Going through crystals that contain lutetium to match a minimum direct gap

The goal is to find, among 13 crystals that contain lutetium, one with a minimum direct gap of 1.421 eV to within 0.200 eV. We compute the minimum direct gap candidate by candidate, using HSE06 in VASP 6.6.1. Before any of these calculations, the crystal structures had been relaxed with PBEsol, which is another method. Here is the mean atomic mass of each candidate, which is already known:

| candidate | structure | mean atomic mass (u) |
|---|---|---|
| Lu3InN4 | P4/mmm | 87 |
| Lu2O3 | R-3c | 80 |
| LuScAl2O6 | P-6m2 | 37 |
| LaLuAl2O6 | R32 | 46 |
| LuAl3N4 | P3m1 | 39 |
| KLuF4 | R-3m | 48 |
| LuCuNCl | P3m1 | 72 |
| CaLuScTe2Se2 | P2/m | 96 |
| La2LuScO6 | Pm | 59 |
| LuPtSb | half-Heusler | 164 |
| LaLuO3 | P-3m1 | 72 |
| Lu2Si2O7 | Fd-3m | 47 |
| La2LuYO6 | Pm | 64 |

Going by earlier results for crystals that contain lutetium, those whose mean atomic mass is higher mostly have a minimum direct gap that is smaller. That steers the next pick.

1. The first candidate is Lu2Si2O7, and it gives 7.236 eV.
2. The result exceeds the target, and the search turns to a higher mean atomic mass. The choice is LuPtSb, at 164 u, which yields 0.610 eV.
3. This undershoots. The search turns to CaLuScTe2Se2, whose mean atomic mass is lower at 96 u. The result is 1.308 eV.

This is the crystal that meets 1.421 eV, and we stop.